Let's find, for ScAlInN3 (Imm2), the strain along [100] under uniaxial stress at which the volume per atom is 10.728 Å³, allowing 0.005 Å³ either way. The calculations are done with PET-OMat-S+D3(BJ) in UPET 0.3.1. Before guessing, remember that the setting can only be -1.5, -1, -0.5 and 0 %, because those are the runs we are able to do.

Our first run is at 0 %, and it returns 10.796 Å³. Here is the reasoning. The value is too high, and stretching a crystal usually gives it more volume. Following that, we pick -0.5 % and get 10.763 Å³. A linear estimate from the last two runs points to about -1.03 %. Taking the nearest available setting, -1 %, we get 10.730 Å³. Close enough to 10.728 Å³, and the search ends after three runs.

Putting it all together, this table has each run in sequence, first to last.

\begin{tabular}{lr}
\hline
strain (\%) & volume per atom (Å³) \\
\hline
0 & 10.796 \\
-0.5 & 10.763 \\
-1 & 10.730 \\
\hline
\end{tabular}